Which of 12 crystals that contain chlorine has a maximum zone-centre phonon frequency without LO shift of 138.84 cm⁻¹, within 20.00 cm⁻¹? The maximum zone-centre phonon frequency without LO shift is calculated for one candidate at a time with PET-OMat-S in UPET 0.3.1. Earlier calculations give the mean nearest-neighbour distance of each candidate:

\begin{tabular}{lrr}
\hline
candidate & structure & mean nearest-neighbour distance (Å) \\
\hline
K2MoBr3Cl3 & R3m & 2.72 \\
Cu2SiP2Cl2 & Fmm2 & 2.15 \\
Na2Ta2P3Cl3 & Amm2 & 2.60 \\
Li6MnCl8 & Fm-3m & 2.56 \\
CsInCl2 & Cmcm & 3.17 \\
AlCuAsCl & R3m & 2.34 \\
HfBrCl & P4/nmm & 2.79 \\
Na2AsH2Cl & Pm & 2.16 \\
CuCl & zinc blende & 2.34 \\
Hg2AsCl & R3m & 2.67 \\
Tl2Cd2I3Cl3 & P-4m2 & 2.94 \\
LiAuCl2 & P3m1 & 2.38 \\
\hline
\end{tabular}

Among crystals that contain chlorine, a larger mean nearest-neighbour distance has mostly gone with a lower maximum zone-centre phonon frequency without LO shift in earlier results, and the search uses this. Starting with K2MoBr3Cl3, we obtain a maximum zone-centre phonon frequency without LO shift of 304.98 cm⁻¹. This is too high, so a crystal with a larger mean nearest-neighbour distance is next: HfBrCl, with 2.79 Å. It gives 241.64 cm⁻¹. A straight line through the last two results puts the target at a mean nearest-neighbour distance of about 2.90 Å. Of the remaining candidates, Tl2Cd2I3Cl3 comes nearest, with 2.94 Å, and it gives 253.37 cm⁻¹. Against the rule of thumb, Tl2Cd2I3Cl3 lies further from the target. Other factors than the mean nearest-neighbour distance play a part, and we go on. To lower the result, we choose CsInCl2, whose mean nearest-neighbour distance of 3.17 Å is larger. The calculation gives 151.37 cm⁻¹. Its value matches the target of 138.84 cm⁻¹ within the tolerance, so this is the crystal the search looked for.